### Adjusting the biaxial strain in the (111) plane to reach a set minimum direct gap in Mg2OsH6 (Fm-3m)

At which biaxial strain in the (111) plane does the minimum direct gap of Mg2OsH6 (Fm-3m) come to 3.15 eV, within 0.01 eV? This was determined from PBEsol calculations performed in VASP. Runs are available at -1.5, 0, +1.5 and +3 % and at no other settings.

An initial calculation at 0 % returned 3.24 eV. The result lies above the target. To establish the trend, a second point was calculated at -1.5 %, giving 3.25 eV. This moved away from the target. We therefore turned to the opposite side and calculated at +3 %, obtaining 3.15 eV. With this value inside the tolerance, the search was concluded.